This search seeks the share of In replaced by Ga for which ScIn3O6 (R3) has a Young's modulus of 186 GPa, with a tolerance of 4 GPa. Each run is a SevenNet-l3i5 calculation performed in SevenNet 0.13.0. Within this study, a crystal can be evaluated at 0, 33.3, 66.7 and 100 % only.

The first run, at 66.7 %, gives 174 GPa.

This is below the target, and a single run does not show in which direction to move. A second run is therefore made at 33.3 %, giving 173 GPa.

As the value moved away from the target, the setting is changed in the opposite direction, to 100 %. This yields 194 GPa.

The adjacent settings 66.7 % and 100 % enclose the target of 186 GPa between their results, and no further setting lies between them. Neither result is within the tolerance. The closest result is that of 100 %, 194 GPa, and a straight line between the two reaches the target near 87 %.